Calculations with SevenNet-l3i5+D3(BJ) in SevenNet were performed for one candidate at a time, to identify which of 10 crystals that contain zirconium has a shear modulus of 43 GPa within 3 GPa.

The volume per atom of each candidate, taken from earlier calculations, is listed below.

| candidate | volume per atom (Å³) |
|---|---|
| Ba2ZrSnO6 (P4/mmm) | 14.786 |
| Zr3HfS8 (R-3m) | 22.311 |
| ZrO2 (P4_2/nmc) | 11.482 |
| ZrHfSn2O8 (C222) | 14.201 |
| Zr4HfO10 (I4/mmm) | 11.105 |
| ZrTiS4 (P-3m1) | 20.061 |
| ZrHfTiSnO8 (P2) | 13.553 |
| Zr2NiPtGe2 (P-4m2) | 18.091 |
| Zr2SiGeO8 (I-4m2) | 11.588 |
| Ba4ZrHf2PbO12 (I4/mmm) | 15.049 |

For crystals that contain zirconium, earlier results indicate that the shear modulus tends to be lower when the volume per atom is larger. This was used to select the next candidate.

1. The calculation for Zr4HfO10, taken first, yields 94 GPa.
2. Too high. Moving to a larger volume per atom, the next candidate is Zr2NiPtGe2 (18.091 Å³), which yields 42 GPa.

This crystal is the one sought, and the search ends after two runs.